# Adjusting share of Au replaced by Ga to reach a chosen lattice parameter c in CuAu2Sn3 (P-31m)

At which share of Au replaced by Ga does the lattice parameter c of CuAu2Sn3 (P-31m) come to 5.3822 Å, within 0.0020 Å? Calculations with PET-OMat-S, run in UPET, are used to settle this. No runs can be made between the listed settings, which are 0, 8.33, 12.5 and 25 %.

At 0 %, the starting point, the result is 5.4027 Å. With the starting setting at the edge of what is available and its result above the target, the search can only proceed in one direction. It moves to 8.33 %, where the calculation returns 5.3835 Å. The value is close enough to the target, and the workflow ends the search at this point.